## Finding the pressure at which Li2Be2TeC (P4mm) reaches a chosen lattice parameter c

The task in this exercise is to find the pressure that brings the lattice parameter c of Li2Be2TeC (P4mm) to 6.14 Å, to within 0.04 Å, using PW91 as implemented in GPAW 26.7.0. Calculations are available only at the following settings: 0, 5, 10, 15 and 20 GPa.

Starting at 0 GPa, the calculation yields 6.93 Å.
So far the result is too high. We know that pressure usually shortens the lattice parameters. Following that, the next run uses 5 GPa and yields 6.55 Å.
From a linear estimate based on the last two results, the target lies near 10.4 GPa. At 10 GPa, the closest setting, the result is 6.31 Å.
A straight line through the last two runs reaches the target at about 13.5 GPa. The nearest available setting is 15 GPa, which gives 6.16 Å.
Here the result meets the target within the tolerance, and the search is complete after four runs.

All of the runs discussed in the steps above are summarised in the table that follows, in the order they were made.

| pressure (GPa) | c (Å) |
|---|---|
| 0 | 6.93 |
| 5 | 6.55 |
| 10 | 6.31 |
| 15 | 6.16 |